Sought: a crystal among 10 crystals that contain palladium whose density is 9.461 g/cm³, within 0.200 g/cm³. The density is obtained with PBEsol in VASP 6.6.1, for one candidate at a time.

For all candidates, the mean atomic mass is known beforehand. The values are listed below.

```
candidate              mean atomic mass (u)
Cu3Pd (Pmmm)                          74.26
Ni3Pd2Pt3 (P4mm)                     121.77
PdPt4 (C2/m)                         177.35
Pd3Ge2 (P-6m2)                        92.90
Ni2PdPt (I-4m2)                      104.72
Ti3PdSi4 (Pm)                         45.30
InAuPd (half-Heusler)                139.40
Fe2Pd (CdI2 type)                     72.70
AgPd2Sn (Pmm2)                       109.86
Fe2Co3Pd3 (P-4m2)                     75.97
```

Earlier results for crystals that contain palladium show that those with a higher mean atomic mass mostly have a higher density. This was used to guide the choice of candidates.

First, Ni2PdPt is calculated, giving a density of 13.659 g/cm³. The last value lies above the target. Moving to a lower mean atomic mass, Cu3Pd (74.26 u) is calculated, and 10.090 g/cm³ is obtained. A straight line through the last two results puts the target at a mean atomic mass of about 68.89 u. Of the remaining candidates, Fe2Pd comes closest with 72.70 u, and it gives 9.484 g/cm³. The target of 9.461 g/cm³ is matched within the tolerance by this crystal, and the search was closed after three runs.